Which of the crystals that contain zinc reaches a target minimum direct gap

We search 12 crystals that contain zinc for one with a minimum direct gap of 4.54 eV within 0.20 eV, calculating the minimum direct gap with BLYP in Quantum ESPRESSO 7.5 for one candidate at a time. The structures come from a prior relaxation with PBEsol.

The table below lists the mean atomic mass of each candidate, which is known beforehand.

```
candidate	structure	mean atomic mass (u)
ZnCdTe2	P3m1	108.25
ZnS	wurtzite	48.72
ZnTe	wurtzite	96.49
Zn4TeSeS2	P3m1	66.53
Ba2ZnTeO6	Fm-3m	56.36
ZnWO4	F-43m	52.20
ZnSe	wurtzite	72.18
ZnCdTe2	R3m	108.25
LiZnPTe4	I-4	87.67
ZnSO4	F-43m	26.91
MgZn3Te4	P-43m	91.36
LiZnPSe4	I-4	59.88
```

For crystals that contain zinc, earlier results link a higher mean atomic mass to a smaller minimum direct gap in most cases, which directs the search.

A first calculation for Ba2ZnTeO6 gives 0.70 eV. To bring the value up, we select ZnS, whose mean atomic mass of 48.72 u is lower, and obtain 2.22 eV. Being below the target, this points to a crystal with a lower mean atomic mass, and ZnSO4, at 26.91 u, yields 4.50 eV. We reach the target with ZnSO4, at 4.50 eV, after three runs in total.